**Search for a target electron affinity among sheets that contain tellurium**

The aim is to find which of 12 sheets that contain tellurium has an electron affinity of 4.1 eV, within 0.1 eV. The electron affinity is calculated with rVV10 in the unnamed code, one candidate at a time. Earlier calculations give the band gap of each candidate, as listed in the following table.

| candidate | form | band gap (eV) |
|---|---|---|
| TiGeTe6 | single layer | 0.358 |
| MoTeSe | 3 layers | 0.875 |
| WTe2 | single layer | 1.023 |
| MoTe2 | 3 layers | 0.809 |
| InGeTe3 | 2 layers | 0.472 |
| Bi4Sb2Te8S | single layer | 0.699 |
| GeBiTe3 | 3 layers | 0.289 |
| SnTe | single layer | 0.798 |
| Bi5SbTe9 | single layer | 0.809 |
| CoMoTeO6 | single layer | 0.643 |
| GeSnBi4Te8 | single layer | 0.671 |
| Al2GaTe3 | 2 layers | 1.378 |

Earlier results for sheets that contain tellurium indicate that the band gap and the electron affinity mostly move in opposite directions. Candidates with a larger band gap are therefore expected to have a smaller electron affinity.

The search begins with GeBiTe3, and the calculation gives 4.8 eV. The result lies above the target, so the search turns to GeSnBi4Te8, whose band gap of 0.671 eV is larger. Its calculated value is 4.5 eV. Since the result is above the target, a crystal with a larger band gap is chosen next. This is MoTe2, whose band gap is 0.809 eV, and its result is 4.1 eV. Since this result is within the tolerance of the target value, the search among the candidates is complete.